Picking one of the crystals that contain magnesium by its minimum direct gap

We have 10 crystals that contain magnesium to choose from. We want one with a minimum direct gap of 4.33 eV, give or take 0.09 eV. Each candidate is calculated in turn with r2SCAN+D4 in the unnamed code.

Here is the mean atomic mass of each candidate. These values are already known.

| candidate | mean atomic mass (u) |
|---|---|
| MgO (wurtzite) | 20 |
| MgSiO3 (Cmcm) | 20 |
| MgAg2SiS4 (Pmn2_1) | 50 |
| CaMg2Bi2 (P-3m1) | 101 |
| MgZnCd2S4 (Pm) | 55 |
| Mg3ZnO4 (Pm-3m) | 25 |
| MgAlGaSe4 (I-4) | 62 |
| Mg5SeS4 (R3m) | 33 |
| MgZn4O5 (C2/m) | 37 |
| Mg5ZnO6 (R3) | 24 |

Among crystals that contain magnesium, a higher mean atomic mass mostly goes with a smaller minimum direct gap, according to earlier results. That helps us pick the next candidate.

First up is MgAlGaSe4, with a minimum direct gap of 2.97 eV. We are below the target. So we look for a lower mean atomic mass. MgZn4O5, at 37 u, gives 2.46 eV. For MgZn4O5, the value went the wrong way. The rule of thumb did not hold here. The mean atomic mass is only part of the story, so we continue. We are below the target. So we look for a lower mean atomic mass. MgO, at 20 u, gives 4.25 eV. This is the crystal we were looking for.